Question: which of 8 crystals that contain gallium has a band gap of 2.704 eV, within 0.050 eV? The band gap is calculated for one candidate at a time with TASK in VASP 6.6.1. Before these calculations, all structures were relaxed using HSE06.

The mean atomic mass of every candidate is already known and is listed below.

| candidate | structure | mean atomic mass (u) |
|---|---|---|
| GaAs | wurtzite | 72 |
| InGaZnO4 | R3m | 45 |
| Ga3AsN2 | Cmc2_1 | 52 |
| GaHO2 | R-3m | 26 |
| GaCuSe2 | R-3m | 73 |
| GaBN2 | R3m | 27 |
| ZnGa2SiAs4 | I-42m | 67 |
| GaCuS2 | R-3m | 49 |

Guided by earlier results for crystals that contain gallium, where a higher mean atomic mass mostly came with a smaller band gap, the search picks candidates accordingly.

Starting with Ga3AsN2 gives a band gap of 2.364 eV. Since the result falls short, InGaZnO4 is chosen for its lower mean atomic mass of 45 u. Result: 2.705 eV. That matches the target of 2.704 eV, and the search ends after two runs.